What we set out to find was the pressure that brought the band gap of CrSBr (Pmmn) to 1.40 eV within 0.02 eV, using HSEsol calculations in VASP 6.6.1. The structures we used had already been relaxed with rev-vdW-DF2, a different method from the one used here. Only the settings 0, 2, 4 and 6 GPa are admissible for the calculations.

The first run, at 0 GPa, gave 1.69 eV. That first run, at the outermost setting, gave a value that was too high. Nothing lay past it, so we went the other way to 4 GPa, and the result was 1.47 eV.

A straight line through the last two runs reached the target at about 5.3 GPa. The nearest setting available was 6 GPa, and it gave 1.39 eV. So we had hit the target within the tolerance and stopped.

Here are all the runs we just went through, in the order we did them.

```
pressure (GPa)  band gap (eV)
0                        1.69
4                        1.47
6                        1.39
```